# The volume per atom of crystals with the wurtzite structure and the search for a target value

Using CHGNet 0.3.0 in the chgnet package, we calculate the volume per atom of 11 crystals with the wurtzite structure one by one until a value of 28.31 Å³, within 0.90 Å³, is found. The mean atomic mass of each candidate is already known and is listed in the table below.

```json
[
  {"candidate": "BAs", "mean atomic mass (u)": 43},
  {"candidate": "SiSn", "mean atomic mass (u)": 73},
  {"candidate": "SnC", "mean atomic mass (u)": 65},
  {"candidate": "BP", "mean atomic mass (u)": 21},
  {"candidate": "AlP", "mean atomic mass (u)": 29},
  {"candidate": "MgTe", "mean atomic mass (u)": 76},
  {"candidate": "GaN", "mean atomic mass (u)": 42},
  {"candidate": "InAs", "mean atomic mass (u)": 95},
  {"candidate": "InSb", "mean atomic mass (u)": 118},
  {"candidate": "LiCl", "mean atomic mass (u)": 21},
  {"candidate": "MnN", "mean atomic mass (u)": 34}
]
```

For crystals with the wurtzite structure, earlier results indicate that the volume per atom is mostly larger where the mean atomic mass is higher. The choice of candidates follows this trend. Our first calculation is for InSb, and the result is 36.61 Å³. Too high. Following the rule of thumb, we move to a lower mean atomic mass and calculate InAs (95 u), which gives 29.73 Å³. To bring the value down, the next candidate is MgTe, with a lower mean atomic mass, namely 76 u. Its result is 34.48 Å³. Here the rule of thumb fails, since MgTe lies further from the target than before. Other factors besides the mean atomic mass play a part, and the search continues. We are above the target, so a crystal with a lower mean atomic mass comes next. For SnC, with 65 u, the value is 16.47 Å³. From a straight line through the two latest results, the target should be near a mean atomic mass of 72 u. The nearest candidate left is SiSn, at 73 u, with a result of 27.76 Å³. This is close enough to the target of 28.31 Å³, so this is the crystal we set out to find.